### Finding the biaxial strain in the (001) plane that gives ZnSe (zinc blende) the wanted band gap

I want to know at which biaxial strain in the (001) plane the band gap of ZnSe (zinc blende) comes to 1.152 eV, within 0.010 eV. To find out, I run PBE calculations in FLEUR. The crystal structures used here had already been relaxed with PBEsol. The settings at which I am able to carry out runs are 0, +0.8, +1.6 and +2.4 %.

I start with a run at 0 % and obtain 1.356 eV. Since I began at an extreme setting and the value was too high, every remaining candidate lies on one side of it. I therefore move to +1.6 % and obtain 1.222 eV. A linear estimate based on the last two runs gives about +2.44 %. Since +2.4 % is the nearest setting available, I run it and find 1.159 eV. This result lies within the tolerance of the target value, so no further run is needed.